**Screening point defects in crystals that contain bismuth by substitution energy**

The search looks among 10 point defects in crystals that contain bismuth for one with a substitution energy of 0.53 eV ± 0.05 eV. Candidates are calculated one by one with PBE+D3(BJ) in the unnamed plane-wave code.

Values of distance to the site's neighbours from earlier calculations are available for all candidates and are shown in the following table.

```
candidate    crystal structure                                                               defect  mean distance to neighbours (Å)
Bi8TeSe3                  P3m1                                           Sb-doped, cell of 48 atoms                           3.2222
Bi2TeI                    R-3m                                            P-doped, cell of 32 atoms                           2.7506
BiI                       C2/m                                           Te-doped, cell of 24 atoms                           2.9815
BiSbTe2Se                   Cm                                           Pb-doped, cell of 30 atoms                           3.1470
Bi3Te2S                  P-3m1                                            P-doped, cell of 36 atoms                           2.7655
PdBi2                   I4/mmm  As-doped, −1.2% biaxial strain in the (001) plane, cell of 27 atoms                           3.2932
BiSbTeSe2                  R3m                                           As-doped, cell of 35 atoms                           2.7408
Bi2Sb4Te9                   Cm                                           Br-doped, cell of 30 atoms                           3.2316
Bi3SbTe3Se3                 Cm                                           Sn-doped, cell of 30 atoms                           3.0204
BiSb3Te6                    P1                                            I-doped, cell of 30 atoms                           3.3080
```

The search draws on a trend seen earlier for point defects in crystals that contain bismuth: a larger distance to the site's neighbours mostly comes with a lower substitution energy.

The first candidate is Pb-doped BiSbTe2Se, with a substitution energy of 0.10 eV. To bring the value up, Te-doped BiI is chosen for its smaller distance to the site's neighbours of 2.9815 Å. It yields 1.17 eV. From a straight line through the last two points, the target lies at a distance to the site's neighbours of about 3.0805 Å, so Sn-doped Bi3SbTe3Se3, the nearest remaining candidate at 3.0204 Å, is next and gives 0.12 eV. No untried candidate has a distance to the site's neighbours between 2.9815 Å and 3.0204 Å, the range that the results and the search rule point to. The search therefore ends without a result after three runs. The closest computed value was Sn-doped Bi3SbTe3Se3's, 0.12 eV.